# Finding the number of layers that gives In2SeS (R3m) a set minimum direct gap

At which number of layers does the minimum direct gap of In2SeS (R3m) come to 1.9 eV? We accept results within 0.1 eV. The calculations use HSE06@PBE in GPAW. Before these calculations, the structures had been relaxed with a different method, PBE+D3(BJ). The runs are limited to 1, 2, 3 and 4 layers.

The first result, at 3 layers, is 1.6 eV.

This is too low. One run does not show which way to go. So we make a second run at 1 layer. It gives 2.6 eV.

The target falls between the runs at 1 layer and 3 layers. The next run is at 2 layers, in between. It gives 1.9 eV.

This is within the tolerance, and the search is finished.

Every run from the steps above appears in the table below, with the first run at the top.

| layers | minimum direct gap (eV) |
|---|---|
| 3 | 1.6 |
| 1 | 2.6 |
| 2 | 1.9 |